The question is which strain along [0001] under uniaxial stress brings the uniaxial stress of Ga2O3 (R-3c) to -5.795 GPa, within 0.600 GPa. Calculations with PBEsol in VASP 6.6.1 answer it. The available settings are -2, -1, +1 and +2 %. No others can be run.

The first run, at -1 %, gives -2.790 GPa.

So far the result is too high. Since more stretching needs more tensile stress, the next setting is -2 %. It gave -5.625 GPa. The value falls inside the tolerance. The search took two runs in all.